**Finding the biaxial strain in the (111) plane that gives Ba2ZrPbO6 (Fm-3m) a chosen density**

Goal: a density of 6.90 g/cm³ for Ba2ZrPbO6 (Fm-3m), within 0.02 g/cm³, by choosing the biaxial strain in the (111) plane. Method: MACE-MPA-0, run in MACE. Runs are available only at -2, -1, 0, +1 and +2 %.

The search starts at 0 %, which gives 6.98 g/cm³. At this point the value is too high. A known fact helps here: stretching a crystal usually lowers its density. It points the search toward +2 %. The value for +2 % is 6.82 g/cm³. A linear estimate from the last two runs points to about +1.0 %. The closest setting we can use is +1 %. The result there is 6.90 g/cm³. This meets the target within the tolerance. The search took three runs.